Which of 9 films that contain selenium has a surface energy of 0.293 J/m², within 0.010 J/m²? We calculate the surface energy for one candidate at a time with PBE in VASP. Earlier calculations provide the mean nearest-neighbour distance of every candidate. We collect them in the following table.

```
candidate	crystal structure	film	mean nearest-neighbour distance (Å)
InSb3Te4Se2(010)	Cm	4.2 Å	2.68
Mg3SeO2(11-20)	P-3m1	5.0 Å	2.17
ZnCuSe2(11-20)	R3m	4.0 Å	2.34
Mg3Te2Se(10-10)	P6_3mc	11.7 Å	2.66
Zn2CdSe3(010)	Imm2	12.5 Å	2.48
MgCd3Te2Se2(11-20)	P3m1	4.5 Å	2.64
Ga4CdAs4Se(11-20)	R3m	8.2 Å	2.48
Cd3HgSe2S2(010)	Cm	8.6 Å	2.56
Zn3CdHg2Se6(010)	Cm	19.0 Å	2.52
```

Previous results for films that contain selenium point to a simple trend, in which those with a larger mean nearest-neighbour distance mostly have a lower surface energy. The choice of candidates follows this trend.

Zn3CdHg2Se6(010) goes first, with a surface energy of 0.155 J/m². To bring the result up, we choose Zn2CdSe3(010), whose mean nearest-neighbour distance is smaller at 2.48 Å. The calculation gives 0.298 J/m². The value agrees with the target within the tolerance, and the search is complete after two runs.